Problem: which of 10 crystals of four elements has a volume per atom of 12.884 Å³, within 0.700 Å³? The volume per atom is calculated with SevenNet-l3i5 in SevenNet 0.13.0, one candidate at a time. The following table lists the mean atomic mass of the candidates, which is known beforehand.

| candidate | structure | mean atomic mass (u) |
|---|---|---|
| TiAlBi2O6 | Fm-3m | 58.88 |
| Zn3AgSbO6 | R-3c | 47.43 |
| TiTaWC3 | Imm2 | 74.78 |
| Al2Cd4AgIr | R3m | 100.46 |
| La2AlGaO6 | P4/mmm | 47.05 |
| MgZnHg2Se4 | I-42m | 100.84 |
| SrLi2Ta2Te7 | I4/mmm | 113.05 |
| TiAl2PbO6 | P-3m1 | 40.50 |
| Cd8Te3Se3S2 | Pmm2 | 98.94 |
| MgZnGe2O6 | R3 | 33.09 |

Among crystals of four elements, a higher mean atomic mass has mostly gone with a larger volume per atom in earlier results. The search uses this as a guide.

We start with MgZnHg2Se4. The result is 28.084 Å³.

To lower the result, La2AlGaO6 is taken next, with a lower mean atomic mass of 47.05 u. It gives 11.530 Å³.

Linear estimate: mean atomic mass about 51.45 u. Nearest remaining candidate: Zn3AgSbO6, 47.43 u. Result: 12.956 Å³.

With 12.956 Å³, Zn3AgSbO6 fulfils the condition after three runs.